# Adjusting the biaxial strain in the (001) plane to bring Zr4HfNbN6 (Cm) to a target volume per atom

The task is to find the biaxial strain in the (001) plane for which the volume per atom of Zr4HfNbN6 (Cm) equals 11.890 Å³, allowing 0.050 Å³. Runs are done with PBEsol in Quantum ESPRESSO 7.5. Only -3, -1.5, 0, +1.5 and +3 % can be run, and nothing else is available.

Starting at 0 % gives 11.489 Å³. +1.5 % next, because the value is too low and stretching a crystal usually gives it more volume. Result: 11.744 Å³.

The last two runs, joined by a straight line, meet the target at roughly +2.4 %. Using +3 %, the nearest available, gives 12.002 Å³. No setting meets the tolerance. +1.5 % and +3 % are neighbours and the target of 11.890 Å³ lies between their results, but neither is close enough. Closest is +3 %, at 12.002 Å³. A straight line between the two reaches the target at about +2.3 %.